Crystals of space group P4mm: search for a given effective hole mass

We searched 10 crystals of space group P4mm for one with an effective hole mass of 0.494 mₑ (within 0.030 mₑ). Candidates were calculated one after another with r2SCAN in VASP 6.6.1. Structure relaxation had been done in advance, with PBEsol. Values of band gap for all candidates were available from earlier calculations:

```
candidate,band gap (eV)
RbInBrCl,2.98
ZrHfPb2O6,2.62
KInBrCl,2.97
CaSc2Ge2,0.37
Cs2Sn2Br3Cl3,0.93
HfSnPb2O6,2.89
CaSc2Sn2,0.30
HfTiPb2O6,2.86
PbZrO3,2.58
PbTiO3,2.05
```

For crystals of space group P4mm, earlier results indicated that the effective hole mass is mostly larger where the band gap is larger. The choice was guided by this.

We started with Cs2Sn2Br3Cl3, which gave 0.146 mₑ.

Since the result was too low, we chose PbTiO3, with a larger band gap (2.05 eV). Its result was 0.495 mₑ.

It was within the tolerance, so this crystal was the one sought and the search stopped.